Calculations with PBEsol in ABINIT are used to find the pressure that brings the lattice parameter a of MgF2 (fluorite) to 4.8388 Å, within 0.0090 Å. Calculations can be done at 0, 4, 8 and 16 GPa and at no other setting.

Starting at 0 GPa, the result is 4.9428 Å. It is known that pressure usually shortens the lattice parameters. With the current value too high, the search continues at 8 GPa, which yields 4.8405 Å. This is within the tolerance, and the search ends.